We determine, with GFN1-xTB calculations in tblite 0.8.0, the biaxial strain in the (100) plane that brings the density of HfTi5C3N3 (Cm) to 6.78 g/cm³ within 0.02 g/cm³. Calculations are available only at 0, +1.2, +2.4 and +3.6 %.

We start at 0 %, which gives 7.00 g/cm³. Given that stretching a crystal usually lowers its density and that the present value is too high, the next run uses +1.2 %. Its result is 6.89 g/cm³. From a linear estimate through the last two points, the target lies at about +2.4 %. The run at the nearest available setting, +2.4 %, gives 6.78 g/cm³. The target value 6.78 g/cm³ is reached within the tolerance, which ends the search.